At which pressure does the density of La2Y2Si3 (P-6m2) reach 4.157 g/cm³, within 0.020 g/cm³? Calculations with PBE in CP2K answer this. The possible settings are 0, 1.5, 3 and 4.5 GPa. Values between them were not calculated.

At 0 GPa, the first result is 4.035 g/cm³. The last result was too low. In general, pressure raises the density. This led to 3 GPa as the next setting, with a result of 4.255 g/cm³.

By a linear estimate, the target lies at about 1.7 GPa. The run is made at 1.5 GPa, the nearest possible setting. It yields 4.149 g/cm³. The value is within the tolerance of the target, so the search stopped.